For ZnS (zinc blende), the biaxial strain in the (111) plane is varied until the minimum direct gap equals 3.266 eV within 0.007 eV. Each run uses HSE06 in VASP 6.6.1. Before these calculations, all structures had been relaxed with r2SCAN. The available settings are restricted to -0.5, 0, +0.5 and +1 %.

The first run, at 0 %, gives 3.397 eV. This is above the target. One run does not show which direction lowers the value, so a second run is made at +1 %. It gives 3.267 eV. That lies within the tolerance, so no further run is needed. Total: two runs.